## Searching films with (001) faces that contain tellurium for a wanted electron affinity

Using VASP with HSE06, candidates from 9 films with (001) faces that contain tellurium are calculated one by one until the electron affinity matches 3.3 eV within 0.1 eV. Before these calculations, the structures had been relaxed with another method, PBEsol. Before starting, look at the band gap of the candidates, which earlier calculations provide:

```
candidate       crystal structure                    film  band gap (eV)
RbHfAgTe3(001)             P2_1/m                  10.0 Å            1.5
Ag2Te(001)                 P2_1/c                   3.8 Å            0.5
HfTiTeO3(001)                   –  7 Å, Te at the surface            1.1
PdPtTe4(001)               P2_1/c                   6.6 Å            0.6
PbTe(001)               rock salt                  12.9 Å            1.5
TeO2(001)                P4_32_12                  11.2 Å            4.2
RhAsTe(001)                 P2_13                  12.3 Å            0.6
CaTe(001)               rock salt                   9.4 Å            2.6
Os3Te2Se4(001)                  –  9 Å, Te at the surface            0.8
```

In earlier results for films with (001) faces that contain tellurium, crystals with a larger band gap mostly show a smaller electron affinity. That is the rule used here to select candidates.

1. The first candidate is PdPtTe4(001), with an electron affinity of 4.6 eV.
2. With the value above the target, CaTe(001) is chosen for its larger band gap of 2.6 eV. It yields 2.5 eV.
3. Since the result is too low, we pick a crystal with a smaller band gap, namely PbTe(001) (1.5 eV), and get 3.3 eV.

This crystal matches the target of 3.3 eV within the tolerance, so it is the one we were looking for.